# Finding the biaxial strain in the (0001) plane that gives TaNb5N6 (P-62m) a chosen density

We look for the biaxial strain in the (0001) plane that brings the density of TaNb5N6 (P-62m) to 9.48 g/cm³, allowing a tolerance of 0.02 g/cm³. The calculations use PBEsol in Quantum ESPRESSO 7.5. Since calculations could be done at -1.6, -0.8, 0, +0.8 and +1.6 % only, the question must be answered among these values.

We begin at -0.8 % and obtain 9.80 g/cm³. Because stretching a crystal usually lowers its density and the current value is too high, the search moves to 0 %. The result there is 9.68 g/cm³.

Fitting a straight line to the last two runs puts the target at about +1.33 %. We take +1.6 %, as close as we can get, and find 9.47 g/cm³. The result is therefore acceptable and no further runs are needed.

The complete sequence of runs is set out in the following table.

| strain (%) | density (g/cm³) |
|---|---|
| -0.8 | 9.80 |
| 0 | 9.68 |
| 1.6 | 9.47 |